Selection of a crystal by minimum direct gap from crystals that contain tin

Among 13 crystals that contain tin, a crystal with a minimum direct gap of 0.94 eV, within 0.05 eV, was sought by calculating the minimum direct gap of one candidate after another with PBE+D3(BJ) in the unnamed plane-wave code. The candidates and their mean nearest-neighbour distance, as known from earlier calculations, are set out below.

\begin{tabular}{lrr}
\hline
candidate & structure & mean nearest-neighbour distance (Å) \\
\hline
PtSnSe2S2 & P2/m & 2.48 \\
SnS2 & P6\_3mc & 2.58 \\
Sn3PbO4 & Pmm2 & 2.23 \\
PtSnS4 & C2/m & 2.43 \\
SnS2 & CdI2 type & 2.58 \\
TiSnS4 & P-3m1 & 2.50 \\
SnO & Pmn2\_1 & 2.15 \\
SnF4 & I4/mmm & 1.97 \\
PtSnS4 & P-3m1 & 2.49 \\
ZrSnS4 & P-3m1 & 2.57 \\
HfSn2Se3S3 & P3m1 & 2.62 \\
HfSnS4 & P-3m1 & 2.56 \\
MgSn3O4 & Pmm2 & 2.11 \\
\hline
\end{tabular}

Earlier results for crystals that contain tin show that those with a larger mean nearest-neighbour distance mostly have a smaller minimum direct gap, and this trend guided the choice.

Starting with TiSnS4, the calculation gives a minimum direct gap of 0.55 eV. This is too low, so a crystal with a smaller mean nearest-neighbour distance is taken next: PtSnSe2S2, with a mean nearest-neighbour distance of 2.48 Å. It gives 0.61 eV. As the value is below the target, PtSnS4 (C2/m) is chosen next for its smaller mean nearest-neighbour distance of 2.43 Å, and it gives 1.25 eV. The search ended without a match. Taken together, the results and the rule that guided the search place the sought crystal at a mean nearest-neighbour distance between 2.43 Å and 2.48 Å, yet none of the remaining candidates falls within that interval. The closest value obtained was that of PtSnS4 (C2/m), at 1.25 eV.